### Selection from crystals that contain nickel by elastic constant C11

To identify which of 10 crystals that contain nickel reaches an elastic constant C11 of 206.5 GPa within 6.0 GPa, the elastic constant C11 is calculated candidate by candidate with PET-OMat-S as implemented in UPET. Earlier calculations provide the mean nearest-neighbour distance for each candidate, as summarized below.

| candidate | structure | mean nearest-neighbour distance (Å) |
|---|---|---|
| Al2NiCu4Ag | R3m | 2.510 |
| In2Ni2Pd | P3m1 | 2.561 |
| NiPdGe2 | Pmm2 | 2.487 |
| Al4Ni3Cu2Ir | P3m1 | 2.416 |
| NiMoP2 | P-3m1 | 2.338 |
| Al4Co2NiPt | P4/mmm | 2.508 |
| Zn2Fe3Ni5 | P4/mmm | 2.506 |
| NiCu2Ru | P4/mmm | 2.544 |
| Mn2Co3Ni2 | I4mm | 2.468 |
| Al2Ni5Pt | R-3m | 2.435 |

Earlier results indicate that, within crystals that contain nickel, the elastic constant C11 mostly falls as the mean nearest-neighbour distance rises: those with a larger mean nearest-neighbour distance have a lower elastic constant C11. The search was directed on this basis.

Calculation of NiMoP2 as the first candidate yields 288.2 GPa. The result lies above the target. Accordingly, Al2Ni5Pt, whose mean nearest-neighbour distance of 2.435 Å is larger, is calculated next and gives 292.1 GPa. Against the expected trend, Al2Ni5Pt gives a value further from the target. Evidently the mean nearest-neighbour distance is not the sole factor, and further candidates are examined. To lower the result, a crystal with a larger mean nearest-neighbour distance is selected: NiCu2Ru (2.544 Å). Its calculation yields 205.7 GPa. The target of 206.5 GPa is reached within the tolerance, and the search was completed after three runs with this crystal.